We looked for a crystal with a Debye temperature of 347 K, within 9 K, among 9 crystals of space group R3m. Each candidate was calculated in turn with MACE-MPA-0 in MACE. The values of the mean atomic mass, known in advance for each candidate, are collected below.

| candidate | mean atomic mass (u) |
|---|---|
| Al2SbAs | 62.66 |
| ZrCoSi2Ge2 | 58.60 |
| Hg5Se2S3 | 125.71 |
| Ti2TaNbCo8 | 70.09 |
| Sc4ZnCdO8 | 34.69 |
| Y2Pt2SbAs | 127.44 |
| Cd4HgSe2S3 | 90.44 |
| Li4ZnGaAg2 | 47.33 |
| MnSbO3 | 44.94 |

In choosing among the candidates, use was made of earlier results for crystals of space group R3m: those with a higher mean atomic mass had mostly shown a lower Debye temperature.

Starting with Hg5Se2S3, the calculation gave 150 K. The result fell short of the target, and a candidate with a lower mean atomic mass was chosen, Al2SbAs at 62.66 u. This gave 296 K. A linear estimate from the last two results placed the target near a mean atomic mass of 40.64 u. The closest remaining candidate was MnSbO3, with 44.94 u, which gave 343 K. This crystal was therefore the one sought, and the search ended after three runs.